Among 11 crystals of space group Cm that contain tellurium, one with an effective hole mass of 0.25 mₑ is sought. The tolerance is 0.01 mₑ. Calculations run one by one with GPAW 26.7.0 and GLLB-SC. Relaxation of the structures was done separately, with r2SCAN. The table below lists one value per candidate. That value is the band gap, taken from earlier calculations.

| candidate | band gap (eV) |
|---|---|
| ZnCdHgTe3 | 0.685 |
| Zn2CdHgTe4 | 0.832 |
| Cd6TeSe4S | 1.109 |
| Zn2BeHg3Te6 | 0.540 |
| MgZnCd2Te4 | 2.000 |
| Zn3HgTe2Se2 | 0.755 |
| Cd4TeSe2S | 1.029 |
| Ge4SnTe5 | 0.694 |
| ZnCd3Te2Se2 | 1.110 |
| Ge2TeS | 0.671 |
| Zn4TeSeS2 | 1.747 |

Earlier results for crystals of space group Cm that contain tellurium show a trend. Those with a larger band gap mostly have a larger effective hole mass. This guides the choice of candidate. First, Zn2CdHgTe4 is calculated. It gives 0.14 mₑ. The target is higher. Hence Zn4TeSeS2 is tried, whose band gap is larger at 1.747 eV. Its value is 0.36 mₑ. The target is lower. Hence Cd6TeSe4S is tried, whose band gap is smaller at 1.109 eV. Its value is 0.31 mₑ. This is above the target. The next candidate should have a smaller band gap. The choice is Cd4TeSe2S (1.029 eV), which gives 0.27 mₑ. No match was found. For the wanted crystal, the band gap should lie between 0.832 eV and 1.029 eV. This follows from the results so far and from the rule that guided the search. No candidate left untried falls between these values. The result nearest to this range was that of Cd4TeSe2S, at 0.27 mₑ.